Finding the biaxial strain in the (10-10) plane that gives Mo6SnS8 (R-3) a chosen volume per atom

The question is which biaxial strain in the (10-10) plane brings the volume per atom of Mo6SnS8 (R-3) to 19.00 Å³, within 0.03 Å³. Runs with GFN1-xTB in tblite are used to find it. Runs could be carried out at -0.8, 0, +0.8 and +1.6 % and at no other setting.

A first calculation is made at 0 %. It yields 18.75 Å³. It is known that stretching a crystal usually gives it more volume. With the current value too low, this fixes the side on which the next setting lies. The run at +0.8 % gave 18.93 Å³. A larger step in the same direction is needed. The run at +1.6 % gives 19.10 Å³. The search ends without a setting that meets the target. The results for the neighbouring settings +0.8 % and +1.6 % enclose the target of 19.00 Å³. Both lie outside the tolerance. The better of the two is +0.8 %, which gives 18.93 Å³. Interpolating linearly between them gives about +1.13 % for the target.